Which of 14 crystals that contain lithium has an effective hole mass of 3.296 mₑ, within 0.100 mₑ? To find out, the effective hole mass was calculated for one candidate after another with mBJ in VASP 6.6.1. All structures had first been relaxed with PBE, and these relaxed structures were then used for the calculations. The table below lists the band gap of each candidate, taken from earlier calculations.

| candidate | band gap (eV) |
|---|---|
| NaLiNb2O6 (R3) | 3.92 |
| LiCrO2 (C2/m) | 3.27 |
| LiTaGeO5 (Pnma) | 5.26 |
| Li4PbSe2I2 (P4/mmm) | 1.45 |
| K2Li2HfTiN4 (I-42m) | 3.02 |
| CsLi2AuS2 (C2/m) | 3.79 |
| KLiTaNbO6 (R3) | 3.47 |
| LiInO2 (Cmmm) | 3.21 |
| Li3PSe4 (I-42m) | 2.61 |
| Li2HfWS6 (R3) | 1.01 |
| LiMg6GaO8 (P4/mmm) | 4.20 |
| NaLiTa2O6 (R3) | 4.60 |
| Li2TaNbO6 (R-3) | 3.67 |
| LiBS2 (R3m) | 1.70 |

Earlier results for crystals that contain lithium show that those with a larger band gap mostly have a larger effective hole mass, and this was used to guide the choice of candidates.

First, Li3PSe4 was calculated, and the result is 1.280 mₑ. The value is below the target, so the next candidate has a larger band gap. This is LiTaGeO5 (5.26 eV), which gives 3.247 mₑ. As this falls within the tolerance, this crystal is the one sought, and no further crystals were examined.